Pressure needed to reach a target mean nearest-neighbour distance in Si3GeC2 (Cm)

We look for the pressure at which the mean nearest-neighbour distance of Si3GeC2 (Cm) equals 1.9012 Å, allowing a tolerance of 0.0030 Å. The answer comes from calculations with PBEsol in GPAW. For this question, results exist at 0, 3, 6 and 9 GPa only.

We begin at 6 GPa, where the calculation gives 1.8913 Å. Because pressure usually brings the atoms closer together, a result that is too low tells us which side to search on. The next run uses 0 GPa and gives 1.9482 Å.

The target lies between the results at 0 GPa and 6 GPa, so the next run is at 3 GPa, between the two. It gives 1.9015 Å. This is within the tolerance, so the search ends here. Between the calculated points, an interpolation places exactly 1.9012 Å at roughly 3.09 GPa.